Tuning the strain normal to the plane of CoNiPt (Imm2) by biaxial strain in the (001) plane

At which biaxial strain in the (001) plane does the strain normal to the plane of CoNiPt (Imm2) come to 0.9 %, within 0.2 %? We answer this with calculations using PBE in Quantum ESPRESSO. We restrict the calculations to the settings -2, -1, +1 and +2 %, since the setup admits no others.

We begin with a run at -2 %. It gives 1.8 %. So far the value is too high. We know that a crystal that is stretched in a plane usually gets thinner across it. The next run therefore uses -1 % and returns 0.9 %. With this result inside the tolerance around the target of 0.9 %, the search concludes after two runs.